In this section I look among 16 crystals that contain gallium for one whose elastic constant C13 is 104 GPa, to within 5 GPa. Each candidate was calculated in turn with r2SCAN, using the unnamed code.

The following table summarises the formation energy of each candidate, taken from calculations carried out earlier.

\begin{tabular}{lrr}
\hline
candidate & structure & formation energy (eV/atom) \\
\hline
Lu6AlGaO12 & R-3 & -3.5680 \\
ScAl2GaSb4 & P4/mmm & -0.1876 \\
GaRh5P & P4/mmm & -0.4596 \\
AlGaInAs3 & P6\_3mc & -0.4543 \\
AlGa5SbP5 & P3m1 & -0.4513 \\
AlGa5SbAs5 & P3m1 & -0.4128 \\
GaInS2 & P4/mmm & -0.4874 \\
GaInAs2 & P-4m2 & -0.4014 \\
Ga2CuPS2 & I-4m2 & -0.6446 \\
Ga2CuAgSe4 & I-4 & -0.5474 \\
Al2GaSbAs2 & P3m1 & -0.4132 \\
YGa2InO6 & P-3m1 & -2.4610 \\
Al3Ga2InN6 & P31m & -1.0120 \\
GaInTe3 & R32 & -0.2407 \\
Ga2InCuO4 & P-6m2 & -1.5779 \\
Nb2GaC & P6\_3/mmc & -0.6356 \\
\hline
\end{tabular}

In earlier results for crystals that contain gallium, the formation energy and the elastic constant C13 have mostly moved in opposite directions, a higher formation energy going with a lower elastic constant C13. I follow this trend in picking the next candidate.

For ScAl2GaSb4, the first candidate, I obtain 35 GPa. This is too low, so I turned to a crystal with a lower formation energy: Al3Ga2InN6, whose formation energy is −1.0120 eV/atom. It gives 101 GPa. That matches the target of 104 GPa, and the search among the crystals is complete.